Finding the biaxial strain in the (0001) plane that gives NaTlO2 (R-3m) a chosen mean nearest-neighbour distance

Calculations with PBEsol in VASP are used to find the biaxial strain in the (0001) plane at which the mean nearest-neighbour distance of NaTlO2 (R-3m) comes to 2.326 Å, within 0.001 Å. The available runs cover -3, -2, -1 and 0 % and nothing in between.

At 0 %, the first calculation yields 2.344 Å.

It is known that stretching a crystal usually moves its atoms apart. With the current value too high, the search moves to −2 % and obtains 2.327 Å.

The value meets the target of 2.326 Å within the tolerance. The search is complete after two runs.